This search covers 12 point defects in crystals that contain cadmium. The target is a maximum gap near the Fermi level of 0.416 eV, within 0.040 eV. We run PBE in CP2K 2026.2 for one candidate at a time. For each candidate, the distance to the site's neighbours is known from earlier work. Here are the values.

| candidate | crystal structure | defect | mean distance to neighbours (Å) |
|---|---|---|---|
| CdTe | Imm2 | Sb-doped, +1% biaxial strain in the (110) plane, cell of 32 atoms | 2.79 |
| AlInCdO4 | R3m | Ge-doped, cell of 28 atoms | 1.92 |
| CdZnS2 | P-4m2 | Ga-doped, cell of 32 atoms | 2.39 |
| Cd4SiSnO8 | F-43m | 25% Al | 2.06 |
| HgCdSe2 | P-4m2 | Sb-doped, +0.5% biaxial strain in the (001) plane, cell of 32 atoms | 2.83 |
| Cd2SeS | P3m1 | 25% Sb | 2.91 |
| ZnCdSeS | Pmm2 | N-doped, cell of 32 atoms | 2.09 |
| Cd2TeSe | R3m | As-doped, cell of 28 atoms | 2.62 |
| Zn2CdSeS2 | Cm | 25% P | 2.45 |
| MgCd3O4 | P-43m | 8.33% Y | 2.17 |
| CdF2 | fluorite | Bi-doped, cell of 24 atoms | 2.39 |
| Cd3Te2Se | P31m | 8.33% As | 2.63 |

This rule holds for point defects in crystals that contain cadmium in earlier results: if the distance to the site's neighbours is larger, the maximum gap near the Fermi level is mostly smaller. It guides the search.

The search begins with Ge-doped AlInCdO4, which gives 0.673 eV. The value is above the target. So the next crystal should have a larger distance to the site's neighbours. Cd4SiSnO8 with 25% Al has 2.06 Å, and it gives 0.728 eV. With Cd4SiSnO8 with 25% Al, we are further from the target than before. The rule of thumb is not exact, and the distance to the site's neighbours is not the whole story. We continue. To bring the value down I chose MgCd3O4 with 8.33% Y, whose distance to the site's neighbours of 2.17 Å is larger. Its result is 0.437 eV. So this crystal is the one we wanted. We stop.